Among 8 crystals of space group R3m that contain bromine, a crystal with a band gap of 1.5 eV, within 0.1 eV, is sought. Each band gap comes from an LAK calculation in VASP 6.6.1, done one candidate after another. Relaxation of the structures had been done with PBEsol in advance. Known values of mean atomic mass for all candidates are as follows.

```
candidate    mean atomic mass (u)
Cs2TeI3Br3                 112.65
BaCaBr2F2                   62.54
Cs2SeI3Br3                 107.24
BaSrBrN                     79.72
Cs2SI3Br3                  102.03
Cs2WI3Br3                  118.90
Rb2TeBr3Cl3                 71.62
MnInBr3                     81.89
```

In earlier results for crystals of space group R3m that contain bromine, crystals with a higher mean atomic mass mostly show a smaller band gap, and the candidates are chosen accordingly.

1. The search begins with Rb2TeBr3Cl3, which gives 2.5 eV.
2. MnInBr3 follows, as its mean atomic mass of 81.89 u is higher and the last result was too high. The result is 2.2 eV.
3. From a linear estimate through the last two results, the target lies near a mean atomic mass of 105.85 u. The closest remaining candidate is Cs2SeI3Br3, at 107.24 u, giving 1.5 eV.

This is within the tolerance of the target, so this crystal is the one sought.